### Determination of the pressure at which Ti2CS (P6_3/mmc) attains a target mean nearest-neighbour distance

The aim is to find the pressure at which the mean nearest-neighbour distance of Ti2CS (P6_3/mmc) equals 2.2283 Å to within 0.0020 Å. Calculations were performed with r2SCAN in the unnamed plane-wave code. Calculations are available only at 0, 2.5, 5 and 10 GPa.

The initial calculation at 0 GPa yields 2.2447 Å.

It is known that pressure usually brings the atoms closer together. As the value so far is too high, the next run used 2.5 GPa and yielded 2.2357 Å.

The last two results, connected by a straight line, meet the target at about 4.6 GPa. At 5 GPa, the closest available setting, the result is 2.2272 Å.

The result at 5 GPa, 2.2272 Å, lies within the tolerance, so the search ends after three runs.